The ionisation energy of films that contain aluminium: looking for a match

Among 11 films that contain aluminium, we are looking for one whose ionisation energy is 5.1 eV, to within 0.1 eV. Each candidate is calculated in turn with PBEsol in the unnamed plane-wave code.

The table below gives the band gap for each candidate, taken from earlier calculations.

| candidate | crystal structure | film | band gap (eV) |
|---|---|---|---|
| AlP(11-20) | wurtzite | 5.8 Å | 1.24 |
| LiAlO2(001) | P4_12_12 | 11.0 Å | 3.87 |
| GaAlP2(010) | Pmc2_1 | 6.7 Å | 1.68 |
| YAlO3(11-20) | R-3c | 10.5 Å | 4.13 |
| AlGa2InO6(100) | – | 13 Å, Al at the surface | 1.97 |
| AlIn2SbP2(100) | Imm2 | 10.5 Å | 0.64 |
| Al3InSb3As(11-20) | R3m | 8.7 Å | 0.50 |
| AlGa2BAs4(11-20) | P3m1 | 5.8 Å | 0.19 |
| Y3AlN4(11-20) | R-3m | 5.0 Å | 0.24 |
| AlIn2BN4(100) | I-4 | 11.4 Å | 0.37 |
| ZnAlNO(100) | Pca2_1 | 8.2 Å | 1.82 |

When choosing among films that contain aluminium, it helps that a larger band gap has mostly gone with a higher ionisation energy in earlier results for such crystals. We let this guide the search.

First up is AlGa2InO6(100). Its ionisation energy is 6.6 eV.

That is too high, so next we take a crystal with a smaller band gap: AlGa2BAs4(11-20), whose band gap is 0.19 eV. It gives 5.1 eV.

This is the crystal we were looking for.